The question addressed was which of 9 point defects in crystals that contain lanthanum would have a maximum gap near the Fermi level of 3.479 eV with a tolerance of 0.100 eV. Calculations with PBEsol in GPAW 26.7.0 were performed on one candidate at a time.

Values of the distance to the site's neighbours for each candidate were available from earlier calculations and are listed in the following table.

```json
[
  {"candidate": "CsLaS2", "crystal structure": "R-3m", "defect": "P-doped, cell of 28 atoms", "mean distance to neighbours (Å)": 2.9567},
  {"candidate": "LaCO", "crystal structure": "C2/m", "defect": "Y-doped, cell of 24 atoms", "mean distance to neighbours (Å)": 2.2904},
  {"candidate": "LaPtSb", "crystal structure": "half-Heusler", "defect": "Sn-doped, cell of 24 atoms", "mean distance to neighbours (Å)": 2.9086},
  {"candidate": "LaP3O9", "crystal structure": "C222_1", "defect": "N-doped, cell of 26 atoms", "mean distance to neighbours (Å)": 1.6136},
  {"candidate": "LaCuSO", "crystal structure": "P4/nmm", "defect": "Cl-doped, cell of 32 atoms", "mean distance to neighbours (Å)": 3.1828},
  {"candidate": "LaYAl2O6", "crystal structure": "R32", "defect": "Cd-doped, cell of 40 atoms", "mean distance to neighbours (Å)": 2.1443},
  {"candidate": "KLaO2", "crystal structure": "R-3m", "defect": "Ba-doped, cell of 28 atoms", "mean distance to neighbours (Å)": 2.6404},
  {"candidate": "Ba2LaNbO6", "crystal structure": "C2/m", "defect": "8.33% Cl", "mean distance to neighbours (Å)": 2.6188},
  {"candidate": "LaFeSb2O6", "crystal structure": "R3", "defect": "Sn-doped, cell of 30 atoms", "mean distance to neighbours (Å)": 2.4264}
]
```

Earlier results for point defects in crystals that contain lanthanum showed that those with a larger distance to the site's neighbours mostly had a smaller maximum gap near the Fermi level, and this guided the choice of candidates. Cd-doped LaYAl2O6 was calculated first, and its maximum gap near the Fermi level was found to be 4.416 eV. The value lay above the target, so the search moved to a larger distance to the site's neighbours. For Sn-doped LaFeSb2O6, with 2.4264 Å, the calculation gave 0.325 eV. By a linear estimate from the two latest results, the target corresponds to a distance to the site's neighbours of about 2.2089 Å. The closest remaining candidate, Y-doped LaCO at 2.2904 Å, yielded 2.829 eV. The search ended without a match. The results so far, together with the rule that guided the search, placed the distance to the site's neighbours of the wanted crystal between 2.1443 Å and 2.2904 Å, but none of the untried candidates had a distance to the site's neighbours in that range. The closest result was that of Y-doped LaCO, at 2.829 eV.